Locating the biaxial strain in its plane at which PbO (single layer) attains a prescribed mean nearest-neighbour distance

We ask what biaxial strain in its plane brings the mean nearest-neighbour distance of PbO (single layer) to 2.3594 Å, allowing a deviation of 0.0009 Å. The answer is sought through calculations with PBE in VASP 6.6.1. Only the settings -0.5, 0, +0.5 and +1 % are open to calculation, which means that the value in question has to be located within this fixed set.

We begin at 0 %, where the calculation gives 2.3519 Å.

It is known that stretching a crystal usually moves its atoms apart. With the current value too low, this fixes the side on which the search must continue, and the run with +0.5 % returned 2.3566 Å.

Drawing a straight line through the last two points, one expects the target near +0.80 %. The run at +1 %, the nearest setting to this, yields 2.3613 Å.

Between +0.5 % and +1 % there is no further setting to try, and neither of them brings the result within the tolerance of the target. The closest approach is that of +1 %, which gives 2.3613 Å. If the result varied linearly between the two, it would reach 2.3594 Å at about +0.80 %.